## Finding the biaxial strain in the (001) plane that gives MnCoNi2 (Pmmm) a chosen in-plane stress

We seek the biaxial strain in the (001) plane at which MnCoNi2 (Pmmm) has an in-plane stress of 4.425 GPa, to within 0.600 GPa, and determine it with PBEsol calculations in VASP 6.6.1. Only a discrete set of settings can be examined here, namely -1.5, -0.75, +0.75 and +1.5 %.

We begin at +1.5 % and obtain 6.161 GPa. The value so far is too high. Since more stretching needs more tensile stress, the next setting lies on the side that corrects this, and it is -0.75 %. It gives -3.287 GPa. The last two runs, joined by a straight line, point to roughly +1.09 %. At +0.75 %, the nearest available setting, the result is 3.160 GPa. Neither +0.75 % nor +1.5 % gives a result within the tolerance, although the target of 4.425 GPa lies between them and they are neighbours among the available settings. Of the two, +0.75 % is closer, at 3.160 GPa. Drawing a straight line between the two results, one reaches the target at about +1.07 %.